This search identifies, among 13 crystals of four elements, a crystal whose minimum direct gap equals 1.449 eV within 0.100 eV, calculating one candidate at a time (HSE06@PBE, GPAW 26.7.0). Before these calculations, each structure was relaxed with PBEsol. The table gives the known mean atomic mass of every candidate.

```
candidate    structure  mean atomic mass (u)
In2SiGeO7           Cm                    40
Ba2TaGaN4         P4mm                    73
Ba2LaTaO6         Pmm2                    69
K2Li2I2O        I4/mmm                    52
CaZnTeSe          P3m1                    78
In2GeSnO6           R3                    52
BaHg2Si2S7          Pc                    68
SrLi2Nb2O7      I4/mmm                    33
BaHfAl2O6       P2_1/m                    47
Mg2Cd2Te3Se       Fmm2                    92
Ba2TaBiSe6       Fm-3m                   114
NaLiB2Cl8         Amm2                    28
BaSrNCl            R3m                    69
```

Earlier results for crystals of four elements show that a higher mean atomic mass mostly goes with a smaller minimum direct gap, which guides the choice.

First, Ba2LaTaO6 is calculated: 4.887 eV. The result exceeds the target. Next is Ba2TaBiSe6, with a higher mean atomic mass of 114 u, which yields 1.437 eV. This crystal fulfils the requirement, and the search is complete after two runs.